## Target mean nearest-neighbour distance for SnP3 (R-3m) and the pressure that yields it

Question: at which pressure does the mean nearest-neighbour distance of SnP3 (R-3m) reach 2.358 Å, within 0.001 Å? Calculations with PBE in CP2K 2026.2 answer it. Runs are available only at 0, 2, 4 and 8 GPa.

The first run is at 4 GPa. It gives 2.341 Å. The value is too low, and pressure usually brings the atoms closer together. So 0 GPa comes next. It gives 2.358 Å. This meets the target of 2.358 Å. No further runs.